Finding a target shear modulus among crystals of three elements

Calculations with PET-OMAD-S in UPET, done one candidate at a time, were used to find which of 14 crystals of three elements has a shear modulus of 205.95 GPa, within 6.00 GPa.

The mean nearest-neighbour distance of each candidate is known from earlier calculations:

```
candidate,structure,mean nearest-neighbour distance (Å)
GePb2C2,R3m,2.20
PdSeS,P2_13,2.33
AlGa4Sb5,I-4m2,2.65
Zr3InN4,Pm-3m,2.29
Ta3SiGe2,P-3m1,2.56
YSc2N3,C2/m,2.27
Ba2SnS3,P-3m1,3.06
ScTaC2,Fd-3m,2.23
LuYAl6,P4/mmm,2.96
TaMo3N4,C2/m,2.15
LaSc2N3,P-3m1,2.32
Nb6BiSb,Pm-3,2.69
Ga6AsP5,C222,2.36
BaSrCd10,P6/mmm,3.02
```

Earlier results for crystals of three elements show that those with a larger mean nearest-neighbour distance mostly have a lower shear modulus. That guides the choice here.

ScTaC2 first: 166.86 GPa. Too low, so next a crystal with a smaller mean nearest-neighbour distance: TaMo3N4 (2.15 Å), which gives 204.21 GPa. That is close enough to 205.95 GPa to be within the tolerance, so this crystal is the one sought.